Among 12 films that contain zinc, a crystal with an electron affinity of 3.38 eV, within 0.08 eV, is sought. The candidates are calculated individually with PBEsol in GPAW.

Previous calculations give the following mean nearest-neighbour distances for the candidates.

| candidate | crystal structure | film | mean nearest-neighbour distance (Å) |
|---|---|---|---|
| ZnTe(110) | zinc blende | 4.3 Å | 2.55 |
| ZnCdO2(11-20) | R3m | 5.0 Å | 1.94 |
| K4ZnAsP(11-20) | R3m | 14.1 Å | 2.79 |
| MgZn3S4(11-20) | P3m1 | 5.7 Å | 2.28 |
| Ta2ZnO6(100) | P4_2/mnm | 9.5 Å | 1.91 |
| Zn3CdO4(11-20) | P3m1 | 6.6 Å | 1.93 |
| CdZnS2(11-20) | R3m | 5.9 Å | 2.32 |
| KLiZnS2(100) | I-4m2 | 7.8 Å | 2.48 |
| Mg5Zn3Hg2O10(11-20) | – | 8 Å, Hg at the surface | 1.92 |
| Zn2TeO(10-10) | – | 7 Å, O at the surface | 2.14 |
| MgZn2O3(001) | Immm | 13.5 Å | 2.08 |
| ZnCdTeSe(11-20) | P3m1 | 8.6 Å | 2.50 |

Previous calculations on films that contain zinc show that a smaller electron affinity is mostly found together with a larger mean nearest-neighbour distance. The next candidate is chosen with this in mind.

MgZn2O3(001) is calculated first. Its electron affinity is 4.90 eV. The value lies above the target. Moving to a larger mean nearest-neighbour distance, the next choice is ZnTe(110) (mean nearest-neighbour distance: 2.55 Å), with the result 3.03 eV. On a linear estimate from the last two results, a mean nearest-neighbour distance of roughly 2.46 Å is required. The nearest remaining candidate is KLiZnS2(100), at 2.48 Å, which yields 2.80 eV. The value for KLiZnS2(100) runs counter to the rule of thumb, moving away from the target. Mean nearest-neighbour distance is therefore not the sole guide, and further candidates are considered. Being too low, the last result points to a smaller mean nearest-neighbour distance. MgZn3S4(11-20), with 2.28 Å, is calculated next and gives 3.33 eV. This candidate satisfies the target within the tolerance, which completes the search after four runs.